For Zr2InC (P6_3/mmc), the density is to be brought to 7.046 g/cm³, within 0.020 g/cm³, by choice of biaxial strain in the (0001) plane. Each run is a calculation with PET-MAD-S 1.6 in UPET. The calculations are restricted to the settings -1, 0, +1 and +2 %.

First run: 0 %, result 6.945 g/cm³. The current result is too low. It is known that stretching a crystal usually lowers its density. The search therefore moves to -1 %, which yields 7.048 g/cm³. The result lies within the tolerance, and the search stops here, after two runs. By interpolation between the runs, 7.046 g/cm³ lies at about -0.98 %.